The task is to find which of 12 films with (001) faces has an electron affinity of 1.37 eV, within 0.20 eV. The electron affinity is calculated for one candidate at a time with rSCAN in VASP 6.6.1. The geometries were not relaxed in these calculations but taken from an earlier relaxation with r2SCAN.

The table below lists the band gap of the candidates, taken from previous calculations.

| candidate | crystal structure | film | band gap (eV) |
|---|---|---|---|
| CsRb2I3(001) | – | 12 Å, Rb at the surface | 4.20 |
| CdCl2(001) | Pnnm | 3.9 Å | 3.98 |
| AgReO4(001) | I4_1/a | 11.6 Å | 2.21 |
| SnO2(001) | Pbcn | 10.5 Å | 1.09 |
| CsAg2I3(001) | – | 12 Å, Ag at the surface | 1.22 |
| GeO2(001) | P4_12_12 | 7.2 Å | 2.76 |
| BaWO4(001) | I4_1/a | 12.5 Å | 4.98 |
| LiScO2(001) | P4_12_12 | 4.9 Å | 3.65 |
| KHgSe(001) | C2/m | 21.7 Å | 1.00 |
| NaH(001) | rock salt | 12.0 Å | 3.69 |
| CsI(001) | – | 12 Å, Cs at the surface | 4.42 |
| CsK2I3(001) | – | 12 Å, K at the surface | 4.07 |

Earlier results for films with (001) faces show that those with a larger band gap mostly have a smaller electron affinity. This trend guides the choice of candidates here.

The first calculation, for CsAg2I3(001), yielded 5.50 eV.

The result exceeds the target. The next candidate is therefore CsK2I3(001), whose band gap is larger at 4.07 eV. Its result was 1.90 eV.

A linear estimate from the last two results placed the target at a band gap of about 4.49 eV. The nearest candidate left was CsI(001) (4.42 eV), which gave 1.29 eV.

The result matches the target of 1.37 eV, so this is the crystal that was looked for. The search took three runs.